Here we look for the share of Ge replaced by Si at which the lattice parameter c of TiCo6Ge6 (P6/mmm) equals 7.680 Å, within 0.020 Å, based on PET-OMat-S calculations in UPET. Runs are available only at the following settings: 0, 33.3, 50, 83.3 and 100 %.

At 50 %, the starting point, the result is 7.600 Å.

That is too low. One run does not show which way to go, so a second run follows at 0 %. It gives 7.733 Å.

The last two runs, joined by a straight line, give an estimate of about 20 %. The next run therefore goes to 33.3 %, the nearest available setting, giving 7.618 Å.

The search ends without a match. Settings 0 % and 33.3 % are neighbours, and the target of 7.680 Å falls between their results, yet both miss the tolerance. The nearer one is 0 %, which gives 7.733 Å. Drawing a straight line between the two results puts 7.680 Å at roughly 15 %.